At which pressure does the lattice parameter b of HfNiSi2 (Pmma) reach 3.527 Å, within 0.003 Å? Calculations with PBE in GPAW 26.7.0 are used to find out. Only the settings 0, 3, 6 and 12 GPa can be computed.

A first calculation at 3 GPa yields 3.546 Å.

So far the result is too high. It is known that pressure usually shortens the lattice parameters. The search therefore moves to 6 GPa, which gives 3.528 Å.

The search ends here, after two runs. The result is within the tolerance.